We look for the shear strain between [001] and [110] that brings the band gap of BaTiO3 (cubic perovskite) to 2.95 eV, allowing a deviation of 0.01 eV. Each run uses G0W0@PBE in ABINIT. The crystal structures were relaxed beforehand with PBEsol. We are restricted to runs at 0, +1.5, +3 and +4.5 %.

Starting at 0 %, we obtain 3.06 eV.

Next comes +3 %, which gives 2.95 eV. It is chosen because the first run, made at the extreme setting, gave a value that was too high, so only settings on the opposite side are left to try. Since this value lies within the tolerance, no further run is needed.